**Locating a specified formation energy among crystals that contain tantalum**

One candidate at a time, PBE calculations in VASP 6.6.1 give the formation energy of 12 crystals that contain tantalum, until one reaches -0.4879 eV/atom within 0.1000 eV/atom. Earlier calculations provide the mean nearest-neighbour distance for the candidates as follows.

| candidate | structure | mean nearest-neighbour distance (Å) |
|---|---|---|
| CaMg4Ta | P-6m2 | 2.9138 |
| TaSnPbC | P3m1 | 2.3393 |
| Ba3Ti2TaO9 | P4/mmm | 2.1720 |
| ScTaInC | P-6m2 | 2.4412 |
| Ta2NbCo9 | P4/mmm | 2.5672 |
| TaV4FeO12 | Cmmm | 1.9067 |
| TaNbP2O10 | Pm | 1.6562 |
| LuTaO4 | C2/c | 1.9676 |
| Ta2Ga | P6_3/mmc | 2.7006 |
| TaCo6Mo | P-6m2 | 2.4846 |
| Ta4As3P | C2 | 2.5845 |
| TaNb5C2N4 | Cm | 2.0999 |

In crystals that contain tantalum, the formation energy is mostly higher when the mean nearest-neighbour distance is larger, as earlier results show. The search uses this trend to pick candidates. First calculated is TaNb5C2N4. Its formation energy comes out as -0.8899 eV/atom. To raise the result, the search moves to a larger mean nearest-neighbour distance, choosing Ba3Ti2TaO9 (2.1720 Å). Its result is -3.0489 eV/atom. The result for Ba3Ti2TaO9 moved away from the target, against the rule of thumb, so mean nearest-neighbour distance is not all that counts. The search continues. With the value too low, CaMg4Ta follows, with a larger mean nearest-neighbour distance of 2.9138 Å. It yields 0.2758 eV/atom. The last two results define a straight line that meets the target at a mean nearest-neighbour distance of about 2.7434 Å. The nearest remaining candidate, Ta2Ga at 2.7006 Å, yields -0.1012 eV/atom. The linear estimate from the last two results is a mean nearest-neighbour distance of about 2.4819 Å. The closest remaining candidate is TaCo6Mo, with 2.4846 Å. It gives -0.1474 eV/atom. The result is too high, so the next candidate has a smaller mean nearest-neighbour distance: ScTaInC, with 2.4412 Å. It gives -0.4874 eV/atom. The result is close enough to the target, and the search stops at this crystal.